### Setting the biaxial strain in the (100) plane to match a wanted minimum direct gap for HfTi3O8 (P2/m)

We want to find the biaxial strain in the (100) plane at which HfTi3O8 (P2/m) has a minimum direct gap of 2.134 eV, give or take 0.005 eV. The runs use LDA in Quantum ESPRESSO. Only the following settings are available for runs: -1.5, -1, -0.5 and 0 %.

At 0 %, the first calculation comes out at 2.034 eV. With the first run at the end of the range already too low, every remaining candidate lies on one side. The workflow picks -0.5 % and obtains 2.055 eV. The direction is right and the step was too short. Going on to -1.5 %, we get 2.136 eV. The result falls within the tolerance, which completes the search. Interpolated between runs, the setting for exactly 2.134 eV comes to about -1.475 %.